# YPtSb (half-Heusler): share of Y replaced by Sc required for a given density

Calculations with PBEsol in VASP were used to find at which share of Y replaced by Sc the density of YPtSb (half-Heusler) came to 9.635 g/cm³, within 0.007 g/cm³. Calculations could be carried out only at 0, 25, 50, 75 and 100 %.

A first calculation at 100 % yielded 9.552 g/cm³.

The first run, at an extreme setting, had fallen short of the target. With only one direction open, 75 % came next. Its result was 9.583 g/cm³.

The straight line through the two most recent results crossed the target near 33 %. At 25 %, the nearest available setting, the result was 9.648 g/cm³.

The results at 25 % and 75 % fell on either side of the target, so 50 %, between them, was chosen next. The result was 9.615 g/cm³.

Neither 25 % nor 50 % gave a result within the tolerance, although the two settings were neighbours and their results enclosed the target of 9.635 g/cm³. Of the two, 25 % was closer, with 9.648 g/cm³. The target would have been reached at about 35 % on a straight line between them.